Which of 8 crystals of space group P2_1/c has a band gap of 3.4 eV, within 0.2 eV? Candidates are calculated one by one, using PBE+D3(BJ) in SIESTA. The table below lists the mean nearest-neighbour distance of every candidate, as obtained in earlier calculations.

\begin{tabular}{lr}
\hline
candidate & mean nearest-neighbour distance (Å) \\
\hline
K2CuF4 & 2.127 \\
SiP2O7 & 1.564 \\
Na2CuF4 & 2.047 \\
Li2CuF4 & 1.943 \\
Mg3P2O8 & 1.665 \\
Li2SO4 & 1.627 \\
Mg3As2O8 & 1.798 \\
SiS2 & 2.151 \\
\hline
\end{tabular}

In crystals of space group P2_1/c, earlier calculations show the band gap tending to be smaller when the mean nearest-neighbour distance is larger. Candidates are chosen with this in mind.

1. The first calculation, for SiP2O7, yields 4.8 eV.
2. The value exceeds the target. We therefore moved to Mg3As2O8, whose mean nearest-neighbour distance is larger at 1.798 Å, and obtained 3.5 eV.

The result lies within tolerance of the target of 3.4 eV, so the search closes with this crystal.